## Pressure as a means of setting the mean nearest-neighbour distance of TiSn3Se2S6 (C2)

At which pressure does the mean nearest-neighbour distance of TiSn3Se2S6 (C2) attain 2.4936 Å, within a tolerance of 0.0004 Å? This question is addressed by PBEsol calculations in VASP. The available runs are restricted to settings of 0, 0.5, 1 and 1.5 GPa.

The first run, at 0 GPa, gives 2.5023 Å. The value obtained so far is too high. Since pressure usually brings the atoms closer together, the next run used 0.5 GPa, which gave 2.4991 Å. The straight line through the preceding two runs meets the target at roughly 1.36 GPa. At the nearest available setting, 1.5 GPa, the result is 2.4934 Å. The value thus meets the target of 2.4936 Å within the stated tolerance, and the search ends here after three runs.

The following table summarises all runs in the order in which they were performed.

```
pressure (GPa)  mean nearest-neighbour distance (Å)
0                                            2.5023
0.5                                          2.4991
1.5                                          2.4934
```